Here it is shown how one of 10 crystals that contain tellurium can be found with a maximum atomic spin moment within 0.1 μB of 4.2 μB. Each calculation is made with PBEsol in VASP and covers a single candidate.

The volume per atom of each candidate is known from earlier calculations and is listed in the following table.

```
candidate     structure  volume per atom (Å³)
Mn3Te2Se           Imm2                 28.24
FeGe2Te2Se         P3m1                 22.04
CrCdTe2              Cm                 31.19
Cr2TeSe            Amm2                 19.31
MgMnTe2           P-4m2                 31.83
NbVTe4             Cmmm                 26.10
Cr3Ag2TeSe5S       P31m                 18.61
InFe2AgTe4        I-42m                 28.78
Fe2Te3            P-31c                 19.89
Pr2TeO2           P-3m1                 20.02
```

In earlier results for crystals that contain tellurium, crystals with a larger volume per atom mostly showed a larger maximum atomic spin moment. Candidates are therefore picked with this trend in mind.

The first candidate is InFe2AgTe4, for which a maximum atomic spin moment of 2.8 μB is obtained. This result is too low, so a crystal with a larger volume per atom is chosen next: MgMnTe2, whose volume per atom is 31.83 Å³. It gives 4.2 μB. With this crystal the target is reached, so no further candidates need to be calculated.